## Looking through crystals of two elements for a given longitudinal speed of sound

I used PBE+D3 in CP2K to find which of 15 crystals of two elements reaches a longitudinal speed of sound of 2.29 km/s. The tolerance was 0.40 km/s, and each run covered one candidate. From earlier calculations we have the mean nearest-neighbour distance for each candidate:

```
candidate           mean nearest-neighbour distance (Å)
SiC (P6_3mc)                                     1.8874
CdTe (wurtzite)                                  2.8412
LiCl (rock salt)                                 2.5469
InN (zinc blende)                                2.1850
AgCl (rock salt)                                 2.7723
BaHg (CsCl type)                                 3.5899
ZnO (wurtzite)                                   1.9979
LaSn3 (Cu3Au type)                               3.3997
Ba2O3 (I4_1md)                                   2.2091
GaBi (zinc blende)                               2.7758
HgTe (wurtzite)                                  2.8525
CdS (zinc blende)                                2.5445
GaN (zinc blende)                                1.9668
KCl (rock salt)                                  3.1935
SiC (wurtzite)                                   1.8854
```

I went by a trend seen in earlier results for crystals of two elements. Those with a larger mean nearest-neighbour distance mostly have a lower longitudinal speed of sound.

1. The first candidate is LiCl. Its longitudinal speed of sound comes out as 5.62 km/s.
2. Too high, so I picked KCl, whose mean nearest-neighbour distance is larger at 3.1935 Å. Its result is 3.81 km/s.
3. The result is above the target. I moved to a crystal with a larger mean nearest-neighbour distance, LaSn3 with 3.3997 Å. It comes out at 3.58 km/s.
4. That is too high. So the next candidate has a larger mean nearest-neighbour distance: BaHg, at 3.5899 Å. It gives 2.40 km/s.

This is the one. The search among the crystals stops here.